Selecting among crystals of three elements by effective hole mass

Which of 11 crystals of three elements has an effective hole mass of 0.89 mₑ, within 0.04 mₑ? The effective hole mass is calculated with PBE+D3(BJ) in VASP 6.6.1, one candidate at a time. The table lists the band gap of each candidate from earlier calculations.

```
candidate  structure  band gap (eV)
ZrHf2S6         C2/m            0.8
Zn8Se3S5        P3m1            1.4
BiSbI6          P312            1.8
ZnHgS2          P3m1            0.4
Li4I3Cl         P3m1            4.4
W2TeS3        Pmn2_1            0.7
Ga4TeSe3          Cm            0.6
SrSbSe3          R-3            1.3
MgZnO2        Pmn2_1            1.8
As2Se2S           Cm            0.7
Ti2CO2         I-4m2            0.9
```

Earlier data on crystals of three elements show that the effective hole mass is mostly larger where the band gap is larger. This holds for crystals of three elements and directs the search.

1. Ga4TeSe3 comes first and gives an effective hole mass of 0.18 mₑ.
2. With the value too low, the next candidate is MgZnO2, with a larger band gap (1.8 eV). It yields 0.93 mₑ.

The crystal matches the target of 0.89 mₑ. The search ends after two runs.